Which number of layers gives WSe2 (P6_3/mmc) a band gap of 1.522 eV, to a tolerance of 0.020 eV? Runs with rVV10 in the unnamed plane-wave code settle the question. The available runs are limited to the settings 1, 2, 3 and 4 layers.

The initial run is made at 4 layers and gives 1.036 eV. The search began at the end of the range. That first value was too low. So the remaining settings all lie on one side. Next comes 2 layers, which gives 1.283 eV. The change was in the right direction but too small, and 1 layer, further along, is tried next, giving 1.517 eV. That result lies within the tolerance, and the search is complete.